Using VASP with PBE+D3(BJ), we screen 13 crystals that contain selenium one by one for an effective hole mass of 0.32 mₑ within 0.04 mₑ.

From earlier calculations, the candidates have the following minimum direct gaps:

```
candidate    structure  minimum direct gap (eV)
In8Se7S           P3m1                    0.316
InBiSe3         P2_1/m                    0.467
Ga2In4Se5S          Cm                    0.475
W3MoSe4S4           Pm                    1.194
Mo2SeS3           C2/m                    1.397
MoTeSe          P6_3mc                    1.300
Cd8Se3S5          P3m1                    0.645
Mo2Se3S             Cm                    1.270
W2Se3S            P2/m                    1.138
SiSe2             Ibam                    1.763
Bi2Sb2Se3S3        R3m                    0.315
La2Se3            R-3m                    2.093
ZnHg2Se3            C2                    0.850
```

For crystals that contain selenium, earlier results link a larger minimum direct gap mostly to a larger effective hole mass. This guides the selection.

We start with Mo2SeS3, whose effective hole mass comes out as 0.78 mₑ. This is too high, so a crystal with a smaller minimum direct gap follows: Cd8Se3S5 (0.645 eV), giving 0.33 mₑ. This is the crystal sought, found after two runs.